Runs with r2SCAN+rVV10 in VASP 6.6.1 determine the number of layers at which MoSeS (R3m) has a band gap of 0.913 eV, within 0.090 eV. Before these calculations, a relaxation with PBE+D3(BJ) fixed the crystal structures. Only the settings 1, 2, 3 and 5 layers are available for this search.

A first run at 1 layer returns 1.788 eV.

The first result, from a setting at the end of the range, lies above the target. The remaining settings all lie on one side, and the search picks 2 layers from them. This run returns 0.907 eV. This result is close enough to 0.913 eV, and the search ends after two runs.